The task was to determine at which biaxial strain in the (0001) plane SiGe3Sn4 (P3m1) has a density of 5.122 g/cm³ to within 0.010 g/cm³. I answered it with GFN1-xTB runs in tblite. The available settings are limited to -1.5, 0, +1.5 and +3 %, and I have no runs at any other value.

The first run, at -1.5 %, gave 5.385 g/cm³. The last value was too high. Because stretching a crystal usually lowers its density, I chose 0 % for the next run, and it gave 5.293 g/cm³. A straight line through the last two runs reaches the target at about +2.8 %. The nearest available setting is +3 %, which gave 5.120 g/cm³. The result lies within the tolerance of the target, so no further runs are needed.